A target net spin moment per atom among crystals of space group P4mm

Which of 13 crystals of space group P4mm has a net spin moment per atom of 0.398 μB, within 0.060 μB, is settled here by calculating the candidates one after another with LDA in SIESTA. Prior to the calculations reported here, each structure was relaxed with PBE. From earlier calculations, the density of states near the Fermi level is available for every candidate. These values appear in the table that follows.

```
candidate,DOS within 0.2 eV of the Fermi level (states/eV per atom)
HfFeCo3Ni3,0.93
Zr2HfVN4,0.55
MnAl4CoNi4,0.51
MnPdPt2,1.21
Mn2Fe3Ni4Pt,0.93
Li3Mn2Zn3,0.74
Fe2PdPt,0.78
Zr2TiVN4,0.56
CoCu2Ag3,0.82
Co2Cu4PdPt,0.78
Fe2CoNi2Pt5,1.13
Ni2PdPt,1.58
Mn3Co3Pt2,1.18
```

Within crystals of space group P4mm, earlier results show that the net spin moment per atom is mostly larger where the density of states near the Fermi level is higher. This tendency guides the selection. The first candidate is Mn2Fe3Ni4Pt, with a net spin moment per atom of 1.781 μB. Next comes MnAl4CoNi4, chosen for its lower density of states near the Fermi level of 0.51 states/eV per atom because the last result was too high, and it yields 0.435 μB. With this result inside the tolerance, the search among crystals ends after two runs.